This search runs through 9 crystals that contain cadmium, one calculation at a time, until one has a minimum optical phonon frequency of 88.66 cm⁻¹, within 2.00 cm⁻¹. All calculations use SevenNet-l3i5 in SevenNet. For each of the candidates, the bulk modulus is known from previous calculations:

| candidate | structure | bulk modulus (GPa) |
|---|---|---|
| Sc3AlCd2O8 | R-3m | 142.3 |
| Zn2In2CdO6 | R3m | 125.8 |
| Cd2SiSnP4 | I-4 | 57.4 |
| Zn3CdSe2S2 | P3m1 | 57.8 |
| AlCdSbSe | R3m | 42.7 |
| CdGeN2 | R3m | 126.8 |
| Sr2Cd5Ag5 | P-6m2 | 50.6 |
| MgZn4CdO6 | Cm | 119.7 |
| Cd2HgF6 | P-3m1 | 92.3 |

For crystals that contain cadmium, earlier results suggest a useful rule: where the bulk modulus is higher, the minimum optical phonon frequency is mostly higher too. This helps decide which candidate to try. The first candidate is Zn2In2CdO6, whose minimum optical phonon frequency comes out at 42.98 cm⁻¹. The result is below the target. Turning to a crystal with a higher bulk modulus, we pick Sc3AlCd2O8 (142.3 GPa) and get 115.12 cm⁻¹. A straight line through the last two results puts the target at a bulk modulus of about 136.2 GPa. Of the candidates left, CdGeN2 comes nearest (126.8 GPa), and it gives 89.64 cm⁻¹. That result lies within the tolerance, which makes this crystal the one being sought. The search ends after three runs.